### Screening crystals that contain zinc for a target minimum optical phonon frequency

Target minimum optical phonon frequency 108.88 cm⁻¹, tolerance 3.00 cm⁻¹, among 8 crystals that contain zinc. Calculations one candidate at a time, PBEsol in VASP.

Candidates and their volume per atom from prior calculations:

| candidate | structure | volume per atom (Å³) |
|---|---|---|
| ZnTe | P6_3mc | 27.951 |
| ZnHgS2 | R3m | 22.208 |
| ZnCN2 | I-42d | 13.040 |
| ZnPb2Te2S | P-3m1 | 27.001 |
| ZnSiCS | P3m1 | 13.833 |
| ThZn2 | P6/mmm | 20.675 |
| MgZn5Se6 | P3m1 | 22.998 |
| MgZnO2 | Fmm2 | 11.858 |

For crystals that contain zinc, volume per atom and minimum optical phonon frequency have mostly moved in opposite directions in earlier results: a larger volume per atom, a lower minimum optical phonon frequency. Candidates are picked accordingly.

Starting with ZnPb2Te2S, the minimum optical phonon frequency comes out as 29.07 cm⁻¹.

A smaller volume per atom should raise the result. Candidate ZnSiCS (13.833 Å³) gives 119.42 cm⁻¹.

Since the value is above the target, ThZn2 follows, with its larger volume per atom of 20.675 Å³. It gives 109.60 cm⁻¹.

That matches the target within tolerance. The search ends with this crystal.